Searching among crystals that contain oxygen for a given Debye temperature

The search concerns 14 crystals that contain oxygen, and the goal is a Debye temperature of 520 K, within 10 K. With MACE-MPA-0+D3(BJ) in MACE, the candidates are calculated one at a time.

For every candidate the volume per atom is already known from earlier calculations. The table below collects these values.

```
candidate     structure  volume per atom (Å³)
HfTiPb2O6          Amm2                  13.6
TiO2             P3_121                  18.7
TlCu7O4            P2/m                  14.1
In2SiGeO7            Cm                  12.7
La2SeO6            C2/c                  14.3
ZnCdBi4O12           Pm                  14.1
MgSiP2O8           Amm2                  10.2
HfIn2GeO7            Cm                  14.3
Mg2Zn3O5           Imm2                  12.0
Si3SnO8              C2                  15.1
Ba2SrZrTi2O9      P-3m1                  13.3
LuYTa2O8             P2                  12.1
Ga8GeSnO16          P-1                  11.5
TaPO4              Cmmm                  10.0
```

For crystals that contain oxygen, earlier results link a larger volume per atom to a lower Debye temperature in most cases. The choice of the next candidate follows this rule.

The first candidate is HfIn2GeO7, whose Debye temperature comes out at 341 K. Being too low, the value points to a smaller volume per atom. Accordingly, Mg2Zn3O5 (12.0 Å³) is calculated next, giving 452 K. Drawing a straight line through the last two points, one expects the target at a volume per atom of roughly 10.6 Å³. The nearest remaining crystal is MgSiP2O8, with 10.2 Å³, which yields 712 K. A straight line through the last two results puts the target at a volume per atom of about 11.5 Å³. Of the crystals left, Ga8GeSnO16 comes nearest, at 11.5 Å³, and gives 514 K. Here the target of 520 K is met, and the crystal in question has been found after four runs.